# Matching a required elastic constant C11 among crystals of space group R3m that contain sulfur

Task: find which of 9 crystals of space group R3m that contain sulfur has an elastic constant C11 of 78.33 GPa, within 1.00 GPa. Elastic constant C11 is calculated one candidate at a time with PBE+D3(BJ) in CP2K. The candidates and their mean nearest-neighbour distances, from earlier calculations:

| candidate | mean nearest-neighbour distance (Å) |
|---|---|
| Zn2SeS | 2.36 |
| Mg2SeS | 2.49 |
| LiAlS2 | 2.22 |
| In2SeS | 2.60 |
| GaInS2 | 2.45 |
| Cd2SeS | 2.57 |
| Al2SeS | 2.38 |
| ZnHgS2 | 2.39 |
| BiSbS3 | 2.75 |

In earlier results for crystals of space group R3m that contain sulfur, the mean nearest-neighbour distance and the elastic constant C11 mostly move in opposite directions. A candidate with a larger mean nearest-neighbour distance is therefore expected to have a lower elastic constant C11. First run: Al2SeS, giving 106.50 GPa. To bring the value down, In2SeS (mean nearest-neighbour distance 2.60 Å, so larger) is tried: 69.83 GPa. The last two results, joined by a straight line, point to a mean nearest-neighbour distance of about 2.55 Å. Next is Cd2SeS (2.57 Å): 79.21 GPa. With this result inside the tolerance, this crystal is the answer. The search ends.